This search finds the pressure for which AlGaInN3 (Cmc2_1) reaches a volume per atom of 12.282 Å³, with a tolerance of 0.030 Å³. Runs use PBEsol in VASP 6.6.1. Runs are possible only at 0, 2.5, 5 and 10 GPa.

The first run, at 2.5 GPa, gives 12.125 Å³.

The value is too low. Since pressure lowers the volume per atom, the next run uses 0 GPa, which gives 12.297 Å³.

This is close enough to 12.282 Å³. The search is complete.